### Finding the strain along [100] under uniaxial stress that sets the density of CoNi2Pd (C2/m)

We look for the strain along [100] under uniaxial stress at which CoNi2Pd (C2/m) has a density of 10.08 g/cm³, within 0.01 g/cm³. The runs use PBEsol in the unnamed plane-wave code. Calculations exist for -1, 0, +1 and +2 % and for no other settings.

At 0 %, the first run gives 10.12 g/cm³. The value so far is too high. Since stretching a crystal usually lowers its density, the next setting is +1 %. It gives 10.08 g/cm³. The value is close enough. The search ends after two runs.